# Search over pressure for a chosen effective electron mass of Ge2SiN4 (Cc)

I want to know at which pressure the effective electron mass of Ge2SiN4 (Cc) reaches 0.331 mₑ, within 0.004 mₑ. I answer this with PBE+D3(BJ) calculations in VASP 6.6.1. I used structures relaxed with PBEsol as input for these calculations. The available runs cover 0, 4, 8 and 16 GPa and nothing in between.

My first calculation is at 0 GPa. It gives 0.302 mₑ.
My first run used a setting at one end of the available range, and the value came out too low. That left only the settings on one side. I ran 8 GPa next, and it gave 0.333 mₑ.
This result meets the target within the tolerance, and two runs were enough.
By interpolation between runs, the value would be exactly 0.331 mₑ at about 7.48 GPa.